Calculations with MEAM, performed in LAMMPS 22 Jul 2025, are used to find the strain along [001] under uniaxial stress that brings the density of Fe3Co3Ni4 (P4mm) to 8.43 g/cm³ within 0.01 g/cm³. Only the settings -2, -1, 0, +1 and +2 % could be sampled in the runs.

The first calculation, at 0 %, gives 8.50 g/cm³. The last value was found to be too high. This points to the side of +2 %, because stretching a crystal usually lowers its density, and a value of 8.43 g/cm³ was obtained with that setting. This is within the tolerance of the target, 8.43 g/cm³, and the search was ended after two runs.